Adjustment of pressure toward a set band gap for Zr2HfGeO8 (Amm2)

The target was a band gap of 3.303 eV for Zr2HfGeO8 (Amm2), within 0.006 eV, reached by varying the pressure. The calculations used r2SCAN in VASP 6.6.1. Runs were possible only at 0, 1.5, 3, 4.5 and 6 GPa.

The first run, at 1.5 GPa, gave 3.218 eV. Too low, but one point did not fix the direction. A second run at 3 GPa gave 3.247 eV.

The last two results, joined by a straight line, pointed to about 5.9 GPa. The nearest setting was 6 GPa, which gave 3.301 eV. This was within the tolerance, and the search for 3.303 eV ended after three runs.